Which of 11 crystals with the rock-salt structure that contain selenium has a Fermi velocity of 8.598 ×10⁵ m/s, within 0.200 ×10⁵ m/s? To find out, we calculate the Fermi velocity for one candidate after another with PBE in FLEUR MaX-R8.1. Structure relaxation was done separately with PBEsol before the calculations shown here.

The mean atomic mass is already known for every candidate and is listed below.

| candidate | mean atomic mass (u) |
|---|---|
| CdSe | 95.69 |
| PdSe | 92.70 |
| LuSe | 126.97 |
| LaSe | 108.94 |
| PtSe | 137.03 |
| MnSe | 66.95 |
| VSe | 64.96 |
| ZnSe | 72.18 |
| YSe | 83.94 |
| InSe | 96.90 |
| NiSe | 68.83 |

Earlier results for crystals with the rock-salt structure that contain selenium show that those with a higher mean atomic mass mostly have a higher Fermi velocity, and this guides which candidate to try next.

The first candidate is PdSe, and its Fermi velocity comes out as 9.476 ×10⁵ m/s. That is too high, so a crystal with a lower mean atomic mass is next: ZnSe, whose mean atomic mass is 72.18 u. It gives 4.844 ×10⁵ m/s. From a straight line through the previous two points, the target should correspond to a mean atomic mass near 88.81 u. YSe, with 83.94 u, is the closest candidate left and comes out at 8.531 ×10⁵ m/s. This is the crystal we were looking for, so the search ends here, after three runs.